BN (P-6m2): matching a target volume per atom by varying the strain along [1-100] under uniaxial stress

The task was to set the strain along [1-100] under uniaxial stress so that BN (P-6m2) had a volume per atom of 8.69 Å³, within 0.02 Å³. Calculations with r2SCAN+rVV10 in the unnamed code answered it. The available settings were -4.5, -3, -1.5 and 0 %. No others could be used.

The first run was at 0 %. It gave 8.81 Å³. We had a value that was too high. The physics was clear: stretching a crystal usually gives it more volume. So -3 % came next. Its result was 8.59 Å³. From the last two runs, a straight line gave about -1.6 %. We took -1.5 %, the closest available. It gave 8.70 Å³. This was within the tolerance. The search stopped.